The aim was to find the share of S replaced by Te at which Cd6SeS5 (Cm) has a maximum zone-centre vibration frequency of 379.43 cm⁻¹, to within 3.00 cm⁻¹, using Stillinger-Weber calculations in LAMMPS 22 Jul 2025. Calculations are available only at 0, 20, 60, 80 and 100 %, so the answer is limited to these settings.

We started at 20 %, which gives 370.58 cm⁻¹.

The value is below the target, but a single run gives no direction, so we tried 80 % next and obtained 344.24 cm⁻¹.

Moving the wrong way, the result called for a run on the other side, at 0 %, which yields 377.92 cm⁻¹.

With 377.92 cm⁻¹ at 0 %, the target of 379.43 cm⁻¹ is met, and the search ends after three runs.